# Finding a crystal with a set ionisation energy among films that contain oxygen

The search covers 12 films that contain oxygen. Target: an ionisation energy of 2.247 eV, within 0.200 eV. Each candidate is calculated in turn, with r2SCAN in VASP.

Known values of the mean nearest-neighbour distance, from earlier calculations, are as follows:

```
candidate       crystal structure    film  mean nearest-neighbour distance (Å)
PbSO3(010)                 P2_1/m   8.0 Å                                1.728
CsO(010)                     Immm   6.4 Å                                2.183
MgZnO2(010)                Pmc2_1  11.2 Å                                1.928
CaSO4(001)                   Cmcm   7.0 Å                                1.612
Ta2O5(010)                   Cmmm  13.1 Å                                1.931
HfTiO4(100)                  Pmma   5.8 Å                                1.908
La2O3(10-11)                P-3m1  11.8 Å                                2.290
ScTaO4(010)                   P-1   5.1 Å                                1.938
Ag2SO4(010)                  Fddd   5.7 Å                                1.729
Ba2TaBiO6(010)               C2/m  12.2 Å                                2.128
MgGeO3(001)                  Pnma   9.9 Å                                1.901
Ba2CaMoO6(110)              Fm-3m   8.8 Å                                2.119
```

The choice is guided by earlier results for films that contain oxygen. There, a larger mean nearest-neighbour distance usually means a lower ionisation energy.

Candidate one is CaSO4(001). Result: 7.485 eV.

Too high. CsO(010), with a larger mean nearest-neighbour distance of 2.183 Å, comes next. It yields 2.375 eV.

This crystal meets the target of 2.247 eV. The search stops.